Using Quantum ESPRESSO with PBE, we search for the pressure at which the density of Ba3ZnP2S (P4/mmm) equals 4.011 g/cm³ within 0.008 g/cm³. Calculations can only be run at the following settings: 0, 0.5, 1 and 1.5 GPa.

We start at 0.5 GPa, which gives 4.068 g/cm³. The current value is too high, and pressure raises the density. This points towards 0 GPa, where the result is 4.009 g/cm³. That is within the tolerance, so the search finishes after two runs. By interpolation between the runs, the setting for exactly 4.011 g/cm³ is about 0.017 GPa.